# A target maximum zone-centre phonon frequency without LO shift among crystals that contain magnesium

Calculations with PET-OMAD-S in UPET 0.3.1 are run on one candidate at a time to find which of 11 crystals that contain magnesium has a maximum zone-centre phonon frequency without LO shift of 210.1 cm⁻¹, within 8.0 cm⁻¹. The following table lists the candidates together with their mean atomic masses, which were available beforehand.

| candidate | structure | mean atomic mass (u) |
|---|---|---|
| MgCd3Te2S2 | R3m | 85 |
| MgCdSe2 | R3m | 74 |
| MgHg3Se2S2 | Cm | 106 |
| BaMgGa3 | I-4m2 | 74 |
| LaMg | CsCl type | 82 |
| MgGa3Pt | I4mm | 86 |
| MgPb3Se2S2 | Cm | 108 |
| Li2Mg3As2S | P4/mmm | 34 |
| MgZn2Se3 | P3m1 | 65 |
| Mg3Se2S | Imm2 | 44 |
| LiMgP | Pnma | 21 |

Since earlier results for crystals that contain magnesium show that those with a higher mean atomic mass mostly have a lower maximum zone-centre phonon frequency without LO shift, the mean atomic mass served as a guide in choosing the next candidate.

The search starts with MgCdSe2, whose maximum zone-centre phonon frequency without LO shift comes out at 272.6 cm⁻¹. Since the value lies above the target, the search moves to a higher mean atomic mass and takes MgHg3Se2S2 (106 u), which yields 333.5 cm⁻¹. The result for MgHg3Se2S2 moved away from the target, against the rule of thumb, which shows that the mean atomic mass is not all that matters. The search continues from here. Being above the target, this calls for a higher mean atomic mass. The next candidate is therefore MgPb3Se2S2, whose mean atomic mass of 108 u leads to 212.5 cm⁻¹. With this the search ended, since this crystal meets the target of 210.1 cm⁻¹, after three runs in total.